Problem: for ZnGeN2 (Pna2_1), which biaxial strain in the (001) plane brings the minimum direct gap to 1.75 eV within 0.01 eV? Each trial is a PBE calculation in Quantum ESPRESSO. The search is restricted to -2, -1, 0, +1 and +2 %, since no other settings can be run.

A first run at -2 % yields 1.77 eV. An end setting was used first and its value is too high. Only one side is left to search, and 0 % comes next, with 1.71 eV.

A linear estimate gives about -1.3 %. The nearest setting that can be run is -1 %. It gives 1.75 eV. Close enough to 1.75 eV, within the tolerance. Done.